Among 14 crystals of four elements, I searched for one with a formation energy of −0.429 eV/atom, to within 0.100 eV/atom, calculating candidates one by one with r2SCAN in VASP. I list the mean nearest-neighbour distance of each candidate here, as known from earlier calculations.

\begin{tabular}{lrr}
\hline
candidate & structure & mean nearest-neighbour distance (Å) \\
\hline
Ta2Mo4CN5 & P3m1 & 2.186 \\
NiCu4Pd7Sn4 & P-43m & 2.670 \\
NaLaZr2O6 & Imm2 & 2.149 \\
ZnCdGe4O10 & Amm2 & 1.855 \\
GaIn2Bi2P & I-4m2 & 2.682 \\
Na2YSe2F & Cmmm & 2.570 \\
InAu3BiSb & Cmme & 2.814 \\
CsPbI2Br & P4/mmm & 3.325 \\
LiGaPdF6 & P-31c & 1.942 \\
LuY3Al2O9 & P31m & 2.013 \\
InCu2Au2Sn & I4mm & 2.692 \\
Zn3CdTe2S2 & Cmm2 & 2.470 \\
HfTi3Al2C2 & P3m1 & 2.325 \\
Al7Rh3WMo & P312 & 2.625 \\
\hline
\end{tabular}

Earlier results for crystals of four elements show that those with a larger mean nearest-neighbour distance mostly have a higher formation energy. I use this to guide the choice.

Starting with GaIn2Bi2P, I obtain a formation energy of −0.101 eV/atom.

Too high, so I move to a smaller mean nearest-neighbour distance and pick Na2YSe2F (2.570 Å). The result is −2.159 eV/atom.

Going by a straight line through the last two results, the target lies near a mean nearest-neighbour distance of 2.664 Å. The closest remaining candidate is NiCu4Pd7Sn4, at 2.670 Å, which gives −0.339 eV/atom.

This crystal meets the target within the tolerance, and I stopped after three runs.